**Searching single layers for a given electron affinity**

We're looking among 13 single layers for one with an electron affinity of 4.39 eV, to within 0.10 eV. We work through them one by one, using r2SCAN in GPAW 26.7.0. The atomic positions and cells were relaxed with PBEsol first.

The table below collects the band gap of the candidates, as found in earlier calculations.

| candidate | band gap (eV) |
|---|---|
| NbReMo2S8 | 1.693 |
| NaScI4 | 1.891 |
| Na2SnH6O6 | 4.732 |
| HgSbSe2S | 1.107 |
| Zr2TiSnSe3S5 | 0.201 |
| HgPSe2S | 1.882 |
| Na2SnH6S6 | 3.174 |
| GaClO | 1.750 |
| Al2PBr | 0.766 |
| Sb2Te3 | 0.950 |
| AlGaPBr | 0.678 |
| PtS2 | 2.028 |
| Na2SnH6Se6 | 2.358 |

So to pick the next candidate, we lean on what earlier results show for single layers: those with a larger band gap mostly have a smaller electron affinity. Starting with Na2SnH6S6, the result is 2.74 eV. Too low. Next is NbReMo2S8, whose band gap is smaller at 1.693 eV, and it gives 4.38 eV. That matches the target of 4.39 eV within the tolerance, so this crystal is the one we wanted.